Among 14 crystals of space group I4/mmm, we looked for one with a density of states near the Fermi level of 0.13 states/eV per atom, within 0.03 states/eV per atom. The density of states near the Fermi level was calculated with TPSS in VASP 6.6.1, candidate by candidate. We did not relax the structures here. That had been done earlier with PBEsol.

The table below lists the known mean atomic mass of each candidate.

| candidate | mean atomic mass (u) |
|---|---|
| YSc2N3 | 36.8 |
| Na2PbO2 | 57.0 |
| LaAl4 | 49.4 |
| Ni2Cu | 60.3 |
| BaRh2P2 | 81.0 |
| HfCo2Si2 | 70.5 |
| SrRh2P2 | 71.1 |
| SrVPb2 | 138.2 |
| WSi2 | 80.0 |
| Fe3Pt2 | 111.5 |
| CaRh2P2 | 61.6 |
| Mg3Cu2O5 | 28.0 |
| NbAl3 | 43.5 |
| VAl3 | 33.0 |

Among crystals of space group I4/mmm, a higher mean atomic mass had mostly gone with a higher density of states near the Fermi level in earlier results. We used this to choose.

The search began with SrVPb2, which gave 0.91 states/eV per atom.

This was too high. We picked HfCo2Si2, with a lower mean atomic mass of 70.5 u. The result was 0.47 states/eV per atom.

That was too high. So a crystal with a lower mean atomic mass came next: NbAl3, with 43.5 u. It gave 0.13 states/eV per atom.

With 0.13 states/eV per atom, NbAl3 was close enough to 0.13 states/eV per atom. The search used three runs.